My goal was to find, among 11 crystals that contain phosphorus, one whose minimum direct gap comes to 4.24 eV within 0.10 eV. I ran r2SCAN0 calculations in VASP for one candidate at a time. Before these calculations I had relaxed the crystal structures with PBEsol.

Here are the candidates with their mean atomic mass, which I had beforehand:

| candidate | structure | mean atomic mass (u) |
|---|---|---|
| Ga3SbAsP | P3m1 | 72.80 |
| Al3AsP2 | P3m1 | 36.30 |
| AgPO3 | R3m | 37.37 |
| AlBP2 | P-4m2 | 24.93 |
| In3SbAsP | P3m1 | 95.35 |
| Li3P | Fm-3m | 12.95 |
| In2AsP | Pm | 83.88 |
| Al2AsP | R3m | 39.96 |
| Li4PCl | R-3m | 15.70 |
| Ga2InP3 | P3m1 | 57.86 |
| Rb2Ti2Cu2PN3 | Fmm2 | 46.68 |

Among crystals that contain phosphorus, a higher mean atomic mass has mostly gone with a smaller minimum direct gap in earlier results. I let that steer which candidate to try. First up was Li3P, at 5.33 eV. Too high. Next I took AgPO3, whose mean atomic mass is higher (37.37 u), and got 4.24 eV. AgPO3 comes out at 4.24 eV, so the search ended there, after two runs in all.